## Determination of the strain along [0001] under uniaxial stress giving a set transverse strain for PbTe (NiAs type)

The strain along [0001] under uniaxial stress is sought at which the transverse strain of PbTe (NiAs type) comes to −0.5 %, within 0.1 %. The transverse strain is calculated with PBEsol in ABINIT 10.8.3. Given: calculations can be carried out at -2, -1, +1 and +2 % and at no intermediate or further setting.

First run, at −2 %: 0.9 %. The value so far is too high. Since a crystal that is stretched in one direction usually shrinks across it, the next setting is −1 %, on the side this indicates. It gives 0.4 %.

A straight line through the last two runs reaches the target at about +0.8 %. The nearest available setting is +1 %, which gives −0.4 %. The result lies within the tolerance around the target −0.5 %. The search stops after three runs.